The question is at which biaxial strain in the (0001) plane the volume per atom of Sc12MnCoTe4 (P-62m) comes to 22.42 Å³ to within 0.03 Å³. It is answered by calculations with MACE-MPA-0 in MACE. Only the settings 0, +0.75, +1.5 and +2.25 % are available for the calculations.

First setting: +0.75 %. Result: 22.20 Å³. The current result is too low. It is known that stretching a crystal usually gives it more volume, so the search moves to +1.5 %, where the value is 22.41 Å³. This meets the target of 22.42 Å³ within the tolerance, and the search stops here.